The goal is a mean nearest-neighbour distance of 1.8665 Å, to within 0.0200 Å, among 12 crystals that contain oxygen. Candidates are calculated one after another with PBE in the unnamed plane-wave code. The mean atomic mass of each candidate is already known:

```
candidate          mean atomic mass (u)
ScAlGa6O12 (P1)                   34.11
KTcO4 (I4_1/a)                    33.35
LaYGa2O6 (R32)                    46.33
LaGdV2O8 (I-4m2)                  43.84
Na6AgAuO4 (Cmmm)                  42.23
Nb2O5 (Pbam)                      37.97
Ce2SiSnO8 (I-4m2)                 46.25
MgSn5O6 (P3m1)                    59.49
BaSrZrPbO6 (Pmm2)                 61.94
LaHO (Fddd)                       51.97
SrHfO3 (Imma)                     62.82
Si2N2O (Cmc2_1)                   20.04
```

Earlier results for crystals that contain oxygen show that those with a higher mean atomic mass mostly have a larger mean nearest-neighbour distance. This guides the choice of candidates. The calculation for BaSrZrPbO6, the first candidate, yields 2.2343 Å. The result is above the target. We move to a lower mean atomic mass and take Nb2O5 (37.97 u), which gives 1.8550 Å. It meets the target 1.8665 Å, and the search ends with this crystal.